We seek, among 11 crystals that contain germanium, one with a bulk modulus of 129 GPa (tolerance 5 GPa). Candidates are calculated one by one with PBE in the unnamed code. We begin with the mean nearest-neighbour distance of each candidate, known from earlier calculations.

| candidate | mean nearest-neighbour distance (Å) |
|---|---|
| SiGe2Pb3C6 (P31m) | 2.017 |
| Si3Ge (P-4m2) | 2.386 |
| Ge2SiN4 (Cc) | 1.794 |
| SiGe (wurtzite) | 2.419 |
| GeSnO3 (R32) | 2.035 |
| HfGeO4 (I4_1/a) | 1.853 |
| Si7Ge (Pm) | 2.369 |
| Zr3GeO8 (C222) | 1.999 |
| TiGe (P6_3/mmc) | 2.533 |
| Ge2B13 (R-3m) | 1.804 |
| LuNbSiGeO8 (I-4m2) | 1.776 |

In earlier results for crystals that contain germanium, the mean nearest-neighbour distance and bulk modulus mostly move in opposite directions, a larger mean nearest-neighbour distance going with a lower bulk modulus. This shapes the choice.

1. Starting with Ge2SiN4, the calculated bulk modulus is 205 GPa.
2. Since the value exceeds the target, we choose a larger mean nearest-neighbour distance: Si7Ge (2.369 Å), which gives 85 GPa.
3. Too low, so GeSnO3 is tried next, with its smaller mean nearest-neighbour distance of 2.035 Å. Result: 135 GPa.

Conclusion: the search, which took three runs, did not turn up a suitable crystal. By the guiding rule and the values obtained, the mean nearest-neighbour distance ought to lie between 2.035 Å and 2.369 Å. No untried candidate is in that range. The result nearest to it came from GeSnO3, at 135 GPa.